The minimum direct gap as a search criterion across crystals of space group P3m1 that contain selenium

The goal is a minimum direct gap of 0.842 eV, within 0.070 eV. We test 11 crystals of space group P3m1 that contain selenium one by one, using r2SCAN in VASP.

The known mean atomic masses of the candidates are as follows.

```
candidate    mean atomic mass (u)
ZnBeTeSe                    70.24
Zn8Se3S5                    57.52
Cd4Te3Se                   113.93
BaTiSe3                     84.42
Zn2HgSeS2                   79.07
LiYSeO                      47.70
Mg2Zn4Se3S3                 53.60
MgZnTeSe                    74.06
Be3HgSeS3                   50.35
Mg3TeSe2                    59.74
Mg2HgSeS2                   65.38
```

The choice follows a trend from earlier results for crystals of space group P3m1 that contain selenium: where the mean atomic mass is higher, the minimum direct gap is mostly smaller.

The first candidate is Mg3TeSe2. Its minimum direct gap comes out at 2.256 eV. Since the value is too high, we try BaTiSe3. Its mean atomic mass of 84.42 u is higher. The result is 0.809 eV. The result is close enough to 0.842 eV, so this is the crystal looked for.